Which of 12 crystals that contain strontium has a longitudinal speed of sound of 4.59 km/s, within 0.10 km/s? Candidates are calculated one by one, using PBE in VASP.

Earlier calculations give the following values of mean nearest-neighbour distance for the candidates.

| candidate | mean nearest-neighbour distance (Å) |
|---|---|
| Sr2TiPbO6 (P4mm) | 2.11 |
| SrTi2PbO6 (Pmm2) | 2.00 |
| SrHfSb2Te2 (P4mm) | 3.08 |
| SrPb3Se4 (Pm-3m) | 3.12 |
| SrCaSn2O6 (P4/mmm) | 2.21 |
| Sr2HfPbO6 (P4/mmm) | 2.25 |
| Sr3PbF8 (Pm-3m) | 2.55 |
| BaSrCl2F2 (Imma) | 2.77 |
| BaSrZr2O6 (Pmm2) | 2.24 |
| SrTiO3 (cubic perovskite) | 2.13 |
| Sr4Sb2O (I4/mmm) | 2.87 |
| SrTe (rock salt) | 3.36 |

Among crystals that contain strontium, a larger mean nearest-neighbour distance has generally gone with a lower longitudinal speed of sound in earlier results, and the search is steered accordingly.

First candidate: Sr2TiPbO6, giving a longitudinal speed of sound of 4.75 km/s. Since the value is too high, the search moves to a larger mean nearest-neighbour distance and takes SrTiO3 (2.13 Å), which yields 7.95 km/s. The result for SrTiO3 does not follow the trend with mean nearest-neighbour distance, so the mean nearest-neighbour distance is clearly not all that counts. Since the value is too high, the search moves to a larger mean nearest-neighbour distance and takes SrPb3Se4 (3.12 Å), which yields 3.38 km/s. The straight line through the two latest results meets the target at a mean nearest-neighbour distance of about 2.86 Å. Among the remaining crystals Sr4Sb2O, with 2.87 Å, is closest, and its result is 4.10 km/s. From the last two results, a linear estimate puts the target at a mean nearest-neighbour distance of roughly 2.70 Å. Among those left, BaSrCl2F2 is nearest with 2.77 Å. It yielded 4.04 km/s. BaSrCl2F2 departs from the rule of thumb, its result lying further from the target, so the mean nearest-neighbour distance alone is an imperfect guide. Next comes Sr3PbF8, chosen for its smaller mean nearest-neighbour distance of 2.55 Å because the last result was too low, and it yields 4.56 km/s. That identifies the crystal sought. The search is complete after six runs.